Problem: at which pressure does the volume per atom of ZrO (P-62m) reach 12.57 Å³, within 0.08 Å³? We answer this with CHGNet 0.3.0 calculations in the chgnet package. Calculations are available only at the following settings: 0, 5, 10 and 15 GPa.

Starting at 0 GPa, the calculation yields 13.41 Å³. So far the result is too high. We know that pressure lowers the volume per atom. Following that, the next run uses 5 GPa and yields 12.76 Å³. Still short of the target, so we continue to 15 GPa, which gives 11.90 Å³. The results at 5 GPa and 15 GPa bracket the target. At 10 GPa, in between, we obtain 12.35 Å³. The settings 5 GPa and 10 GPa are neighbours, and the target of 12.57 Å³ lies between their results, yet neither result is close enough. The nearer one is 5 GPa, with 12.76 Å³. A straight line between the two results reaches the target at about 7.3 GPa.